**Locating the thickness of a film with (100) faces at which GeO2 (rutile) attains a given mean nearest-neighbour distance**

The aim here is to find the thickness of a film with (100) faces for which GeO2 (rutile) has a mean nearest-neighbour distance of 1.881 Å, within 0.001 Å, using SevenNet-l3i5 calculations in SevenNet. Runs are limited to 6.6, 8.9, 11.1 and 13.3 Å, and no intermediate settings are available.

The first run, at 8.9 Å, gives 1.872 Å.

As the result is too low and the direction of change is not yet known, a second calculation follows at 13.3 Å. It yields 1.881 Å.

This agrees with the target of 1.881 Å within the tolerance, and the search ends after two runs.